For HgCdTe2 (P3m1), we search for the strain along [1-100] under uniaxial stress that yields a mean nearest-neighbour distance of 2.870 Å within 0.001 Å, running PBE calculations in GPAW 26.7.0. We restrict the runs to -1.2, 0, +1.2 and +2.4 %, and no intermediate settings are computed.

The search starts at -1.2 %, where the result is 2.858 Å.

The value so far is too low. Since stretching a crystal usually moves its atoms apart, the search moves to +1.2 %, which gives 2.868 Å.

The last step goes the right way but not far enough, so the next run moves further, to +2.4 %, and gives 2.870 Å.

With this result inside the tolerance, the search concludes.